The question was which of 12 films that contain oxygen came to a minimum direct gap of 0.7 eV, within 0.1 eV. Candidates were calculated one after the other with optB88-vdW in CP2K.

For each candidate the mean nearest-neighbour distance had been calculated before. The table gives these values.

```
candidate              crystal structure                    film  mean nearest-neighbour distance (Å)
Ge5Se2O8(001)                          –  9 Å, Se at the surface                               1.8294
Ge5S2O8(001)                           –   9 Å, S at the surface                               1.8093
Li2O(010)                           Pnma                   9.3 Å                               1.9053
TiO2(100)                       I4_1/amd                   7.6 Å                               1.8657
HfSnO4(100)                         Cmmm                  10.2 Å                               2.0348
GeO2(0001)                        P3_221                   9.5 Å                               1.7532
Hf3Sn3S4O8(010)                        –   7 Å, S at the surface                               2.1233
Ta2O5(110)                          Cmmm                  14.9 Å                               1.9066
Y6Sc3Al3Se4O14(11-20)                  –  8 Å, Se at the surface                               2.0526
ZnWO4(001)                          P2/c                   4.9 Å                               1.8076
ZrTiO4(001)                     P2_12_12                  11.4 Å                               1.9584
CdO(110)                     zinc blende                   5.5 Å                               2.1398
```

Earlier results for films that contain oxygen showed that those with a larger mean nearest-neighbour distance mostly had a smaller minimum direct gap. This guided the choice of candidates.

Run 1 was on Li2O(010). The minimum direct gap came to 2.4 eV. Since the value was too high, the next candidate needed a larger mean nearest-neighbour distance. Hf3Sn3S4O8(010), at 2.1233 Å, was run and gave 1.5 eV. Above target, so the search went to CdO(110), whose mean nearest-neighbour distance of 2.1398 Å is larger. Result: 0.8 eV. The value fell within the tolerance, so the search ended with this crystal.